To find where the density of Al2SbP (R3m) equals 3.849 g/cm³ within 0.020 g/cm³, we vary the pressure and calculate each setting with PBEsol in the unnamed plane-wave code. We compute this quantity only at 0, 2, 4, 6 and 8 GPa.

Starting at 0 GPa, we obtain a value of 3.496 g/cm³. The value so far is too low. Since pressure raises the density, the next run uses 2 GPa, which gives 3.598 g/cm³. A linear estimate from the last two runs puts the target near 6.9 GPa, so we run at 6 GPa, the closest available setting, and obtain 3.779 g/cm³. A straight line through the last two runs reaches the target at about 7.5 GPa. The nearest available setting, 8 GPa, gives 3.861 g/cm³. With this value inside the tolerance around the target of 3.849 g/cm³, the search concludes.

For reference, the table below gives each run in chronological order.

```
pressure (GPa)	density (g/cm³)
0	3.496
2	3.598
6	3.779
8	3.861
```